# Finding the biaxial strain in the (001) plane that gives SrS (rock salt) a target strain normal to the plane

This search asks at which biaxial strain in the (001) plane the strain normal to the plane of SrS (rock salt) reaches 0.42 %, within 0.04 %. PBE+D3(BJ) calculations in GPAW 26.7.0 answer it. For this question, the data set offers runs at -1.5, -0.75, +0.75 and +1.5 % and nowhere else.

The search begins at +1.5 %, which gives -0.41 %. So far the result is too low. Because a crystal that is stretched in a plane usually gets thinner across it, the next run uses +0.75 % and obtains -0.21 %. The last two runs, joined by a straight line, point to about -1.61 %. The closest available setting, -1.5 %, gives 0.42 %. That matches the target of 0.42 % within the tolerance, and the search ends after three runs.